# A crystal with a chosen effective hole mass from among crystals that contain aluminium

This section follows a search among 11 crystals that contain aluminium for an effective hole mass of 1.3 mₑ, within 0.1 mₑ, in which the candidates are calculated one at a time with LDA in FLEUR. Before these calculations were made, the structures had been relaxed with a different method, PBE.

The band gap of each candidate is already known from earlier calculations and is listed in the following table.

```
candidate          band gap (eV)
Al4SbAsP2 (Pmm2)           0.512
Al2SbAs (P-4m2)            0.582
YSc2AlN4 (Cccm)            0.340
ZnAl4CdO8 (F-43m)          3.022
Sc3AlN4 (P-43m)            2.350
AlGaAg2Te4 (I-4)           0.375
Lu2AlGaO6 (R3)             3.921
LaScAl2O6 (Imm2)           3.638
GaAlAs2 (P-4m2)            0.649
Al3SbAs2 (P3m1)            0.423
LaLuAl2O6 (Imm2)           4.382
```

For crystals that contain aluminium, earlier results suggest a simple guide: a larger band gap usually comes with a larger effective hole mass. The choice of candidates follows this rule. A first calculation, for Lu2AlGaO6, gives 2.5 mₑ. The value is above the target, and the next candidate is therefore GaAlAs2, whose band gap of 0.649 eV is smaller. Its result is 0.1 mₑ. A linear estimate through the last two points gives a band gap of about 2.285 eV for the target. The remaining candidate closest to this is Sc3AlN4, with 2.350 eV, and the calculation gives 1.9 mₑ. The search ends after three runs without a crystal that meets the requirement. Both the values obtained and the guiding rule indicate that a band gap between 0.649 eV and 2.350 eV would be needed, yet no untried candidate has a band gap in that range. Of the crystals examined, Sc3AlN4 came nearest, with 1.9 mₑ.